The target is a formation energy of -0.9005 eV/atom, within 0.0700 eV/atom, and the candidates are 11 crystals of space group Imm2. Calculations with r2SCAN in VASP are run for one of them at a time.

The following table lists the mean nearest-neighbour distance for each candidate, taken from earlier calculations.

| candidate | mean nearest-neighbour distance (Å) |
|---|---|
| YScAl2O6 | 1.9344 |
| YSc2AlInN5 | 2.2035 |
| YAl3InN5 | 2.0820 |
| Si4SnC | 2.2204 |
| Zn2BeSe2S | 2.3064 |
| ZrTaNbN3 | 2.1987 |
| ZnCdHgSe3 | 2.5670 |
| NbMo | 2.7483 |
| Ti2Ta2NbC5 | 2.1939 |
| Ge4Sn2Pb3C | 2.5858 |
| Na3LiZn2S4 | 2.4718 |

For crystals of space group Imm2, earlier results suggest that where the mean nearest-neighbour distance is larger, the formation energy is mostly higher as well. That points us toward the next candidate.

First we calculate ZrTaNbN3 and obtain -1.3940 eV/atom.

That is too low, so we turn to a crystal with a larger mean nearest-neighbour distance: Zn2BeSe2S, whose mean nearest-neighbour distance is 2.3064 Å. It gives -0.9038 eV/atom.

This is the crystal we were looking for, and the search ends here.